For GeP (single layer) I look for the share of P replaced by As at which the lattice parameter b comes to 22.42 Å, within 0.07 Å, using revPBE calculations in SIESTA. The runs I have available cover 0, 33.3, 50, 83.3 and 100 % and nothing in between.

At 50 % I obtain 22.22 Å. The result lies below the target, and a second run is needed to find the direction. At 33.3 % it comes out at 22.04 Å.

From a straight line through the two latest points I estimate about 69 %. So I run at 83.3 %, the nearest setting available, and find 22.57 Å. The search stops here without success. The results for 50 % and 83.3 % enclose 22.42 Å, but both fall outside the tolerance. Of the two, 83.3 % comes closest with 22.57 Å. A linear estimate between them gives about 69 %.